A target electron affinity among single layers that contain sulfur

Which of these 12 single layers that contain sulfur has an electron affinity of 4.915 eV, give or take 0.040 eV? We go through them one by one, computing the electron affinity with PBEsol in GPAW 26.7.0.

Earlier calculations provide the band gap for all of the candidates, collected in this table:

| candidate | band gap (eV) |
|---|---|
| Bi3Sb3Te2Se3S4 | 0.7 |
| Bi2Sb2Te5S | 0.6 |
| WTeS | 1.3 |
| CdS | 0.7 |
| InSiS3 | 2.0 |
| ZrHfSe3S | 0.4 |
| NbHgSeS2 | 1.3 |
| Al8Te2Se5S | 1.7 |
| CrPS4 | 0.6 |
| NbReW2S8 | 1.1 |
| HfS3 | 0.9 |
| Ga3Tl3Se4S2 | 1.2 |

We lean on earlier results for single layers that contain sulfur here, which show that those with a larger band gap mostly have a smaller electron affinity.

The first calculation is for CrPS4, and the result is 5.031 eV. The result is too high, so a crystal with a larger band gap comes next: Bi3Sb3Te2Se3S4, with a band gap of 0.7 eV. It gives 4.885 eV. This is the one we wanted, and the search ends after two runs.